My target is a volume per atom of 29.71 Å³ for CaHfTe3 (Pnma), with a tolerance of 0.02 Å³. I vary the share of Hf replaced by Zr and calculate each setting with PBEsol in VASP 6.6.1. I have set up calculations at 0, 25, 50 and 75 % only. Settings between these values are not possible.

My first calculation was at 0 %. The result is 29.52 Å³. First run: extreme setting, value too low. Remaining settings lie on one side. Run at 25 % gives 29.60 Å³. The linear estimate from the last two runs is about 59 %. At 50 %, the nearest setting I can use, the result is 29.68 Å³. The change was in the right direction but too small. At 75 %, further along, the result is 29.76 Å³. I end this search without a setting that fits. The results for the neighbouring settings 50 % and 75 % lie on either side of 29.71 Å³, yet both fall outside the tolerance. I report 50 % as the closest, with 29.68 Å³, and note that a straight line between the two results would reach the target at about 59 %.